Calculations with PET-OMat-S in UPET are used to identify, among 12 crystals that contain zirconium, a crystal with a Young's modulus of 531.42 GPa, within 10.00 GPa. Candidates are taken one at a time.

For each candidate, the formation energy has been determined in earlier calculations:

```
candidate	formation energy (eV/atom)
ZrHfZn6 (I4mm)	-0.1843
ZrCo6Si4Ge2 (P3m1)	-0.5170
ZrTi3B8 (P6/mmm)	-0.9984
Zr4CoIr7 (C2/m)	-0.6690
ZrMnNi2 (Amm2)	-0.1869
ZrCo6Si2Ge4 (P-6m2)	-0.4286
ZrWN2 (Pmm2)	-0.9430
ZrZn (CsCl type)	-0.2888
Zr7HfC3N5 (Cm)	-1.5270
CaLiZr2Pt12 (I4/mmm)	-0.7845
ZrZn3 (Cu3Au type)	-0.2648
ZrHfTi2Si4 (P-1)	-0.8007
```

In selecting candidates, use was made of the observation that crystals that contain zirconium with a higher formation energy mostly have a lower Young's modulus, according to earlier results.

The first candidate is ZrWN2, with a calculated Young's modulus of 445.32 GPa. To raise the result, a candidate with a lower formation energy is selected: ZrTi3B8 (-0.9984 eV/atom), giving 529.34 GPa. As the result lies within the tolerance, the search ended with this crystal.